Target: a longitudinal speed of sound of 5.3 km/s, within 0.2 km/s, among 14 crystals with the rock-salt structure. Calculations are PBEsol in Quantum ESPRESSO 7.5, one candidate per run.

Earlier calculations give the following volumes per atom for the candidates:

```
candidate	volume per atom (Å³)
TlI	40.538
ZnO	9.713
ScSe	19.602
RbF	22.058
RbI	48.466
ZrP	17.911
AgI	26.788
CsI	55.607
AlN	8.294
GeS	18.984
CsH	30.275
CuO	9.113
BaO	20.928
YSb	28.581
```

I go by a trend among crystals with the rock-salt structure: a larger volume per atom usually comes with a lower longitudinal speed of sound. I started with CsI and got 2.0 km/s. To bring the value up I chose TlI, whose volume per atom of 40.538 Å³ is smaller. Its result is 2.0 km/s. Below target. Next candidate: BaO, volume per atom 20.928 Å³, which is smaller. It gives 4.6 km/s. Linear estimate: volume per atom about 15.648 Å³. Nearest remaining: ZrP, 17.911 Å³. Result: 6.8 km/s. By a straight line through the last two points, the target lies at a volume per atom of about 19.968 Å³. Of the candidates left, ScSe is closest with 19.602 Å³. It gives 5.4 km/s. This is within tolerance, so the search ends here after five runs.